### How to find the biaxial strain in the (001) plane that gives TiGeO4 (Cmmm) a wanted in-plane stress

Our question is simple to state: what biaxial strain in the (001) plane brings the in-plane stress of TiGeO4 (Cmmm) to -2.5 GPa, to within 0.6 GPa? Calculations with PET-OMat-S+D3(BJ) in UPET will tell us. Runs are available at -1.6, -0.8, +0.8 and +1.6 % and at no other settings.

A first calculation at -1.6 % yields -6.2 GPa. A value that is too low can be corrected with some basic physics: more stretching needs more tensile stress. So we move to +0.8 %. This gives 2.8 GPa. The straight line through our last two points crosses the target near -0.61 %. Running at -0.8 %, the closest setting, gives -2.9 GPa. That is within the tolerance, and no further runs are needed.